Choice of biaxial strain in the (0001) plane for a target volume per atom of Mg2Zn4Se5S (P3m1)

The volume per atom of Mg2Zn4Se5S (P3m1) should reach 23.79 Å³, within 0.04 Å³. The biaxial strain in the (0001) plane needed for this is found by PW91 calculations in VASP 6.6.1. Results can be obtained for -0.8, 0, +0.8 and +1.6 %, but not for intermediate or other settings.

Starting at 0 %, the result is 24.04 Å³. Because stretching a crystal usually gives it more volume, a value that is too high points to the next setting, -0.8 %. It gives 23.77 Å³. This satisfies the target within tolerance, and the search ends.